We determine the strain along [1-100] under uniaxial stress at which BN (P6_3/mmc) has a volume per atom of 8.92 Å³. The tolerance is 0.01 Å³. Calculations use r2SCAN+rVV10 as implemented in VASP 6.6.1. Calculations are available only at 0, +1.2, +2.4 and +3.6 %.

The first run, at +3.6 %, gives 9.00 Å³. The result to date is too high. The next step follows from the fact that stretching a crystal usually gives it more volume. Setting +2.4 % gives 8.92 Å³. With this result inside the tolerance, the search stops.